Screening films that contain tellurium for a crystal with a given electron affinity

Which of 11 films that contain tellurium has an electron affinity of 3.516 eV, within 0.030 eV? We calculate the electron affinity one candidate at a time with r2SCAN in VASP 6.6.1. Before these calculations, the structures were relaxed with PBE. From earlier calculations, the band gap of each candidate is already known:

```
candidate        crystal structure                     film  band gap (eV)
Ge2TeS(010)                     Cm                    6.0 Å          0.937
SnPbTeS(010)                    Cm                    4.4 Å          1.504
TlAgTe(010)                   Pnma                    9.9 Å          1.530
PtTeS(11-20)                  P3m1                    3.8 Å          0.812
MgPbTeSe(11-20)                R3m                    8.5 Å          1.927
Zn4TeS3(10-10)                   –  13 Å, Te at the surface          1.159
In2TeC(11-20)                  R3m                    8.0 Å          0.795
CaHfTeO2(100)                 I4mm                    3.8 Å          2.015
MgCd2Te3(11-20)               P3m1                    9.3 Å          2.149
Y2Te2O(11-20)                P-6m2                    6.0 Å          1.017
Ge3TeSeS(010)                   Cm                    8.0 Å          0.879
```

Among films that contain tellurium, a larger band gap has mostly gone with a smaller electron affinity in earlier results, and this guides which candidate we try.

We start with Ge2TeS(010). Its electron affinity comes out as 4.220 eV. That result is too high, so a crystal with a larger band gap comes next: TlAgTe(010), whose band gap is 1.530 eV. It gives 3.371 eV. Following a straight line through the last two points, we look for a band gap near 1.429 eV. That leads to SnPbTeS(010) (1.504 eV), with a result of 3.389 eV. That's too low, so next is a crystal with a smaller band gap: Zn4TeS3(10-10), at 1.159 eV. It gives 3.503 eV. The value is within the tolerance, so the search ends with this crystal after four runs.